Sought: the biaxial strain in the (100) plane that brings the density of GaAlAs2 (Cm) to 4.559 g/cm³, within 0.010 g/cm³. Each run uses PBEsol in GPAW. The available settings are -1.6, -0.8, 0, +0.8 and +1.6 %. No other setting can be run.

A first run at 0 % yields 4.452 g/cm³.

It is known that stretching a crystal usually lowers its density. Because the current value is too low, the next run used -0.8 % and obtained 4.507 g/cm³.

By a straight line through the last two runs, the target lies at about -1.56 %. Taking the nearest setting, -1.6 %, the result is 4.563 g/cm³.

Since the result is within the tolerance, the search ends.

All runs are collected in the following table in the order they were carried out.

```json
[
  {"strain (%)": 0, "density (g/cm³)": 4.452},
  {"strain (%)": -0.8, "density (g/cm³)": 4.507},
  {"strain (%)": -1.6, "density (g/cm³)": 4.563}
]
```